In2BAs3 (Imm2): solving for the share of As replaced by P that yields a given band gap

This search looks for the share of As replaced by P that brings the band gap of In2BAs3 (Imm2) to 0.455 eV within 0.004 eV, using the unnamed plane-wave code with r2SCAN. Structure relaxation was done in an earlier step, using PBEsol. The set of settings that can be run is fixed to 0, 16.7, 50, 83.3 and 100 %.

Our first setting is 50 %, which gives 0.444 eV. Since the result falls short and a single run shows no direction, we check 0 % as well. There the value is 0.187 eV. Since the value moved away from the target, we switch direction and calculate at 100 %, which gives 0.467 eV. We now know the target falls between 50 % and 100 %. At 83.3 %, between the two, we get 0.456 eV. The result falls within the tolerance, which completes the search. Interpolated between runs, the setting for exactly 0.455 eV comes to about 80.5 %.